For ZrHf3O8 (P-4m2), the biaxial strain in the (001) plane is sought that gives a density of 9.29 g/cm³, with a tolerance of 0.03 g/cm³. All runs use PET-OMat-S in UPET. Only the settings -3, -2, -1 and 0 % are available for the calculations.

Run 1, at 0 %, gives 9.22 g/cm³. The current result is too low. It is known that stretching a crystal usually lowers its density, so the search moves to −1 %, where the value is 9.37 g/cm³. No setting meets the tolerance. The target of 9.29 g/cm³ lies between the results for the neighbouring settings −1 % and 0 %, but neither result is close enough. The nearer is 0 %, with 9.22 g/cm³. A straight line between the two results reaches the target at about −0.5 %.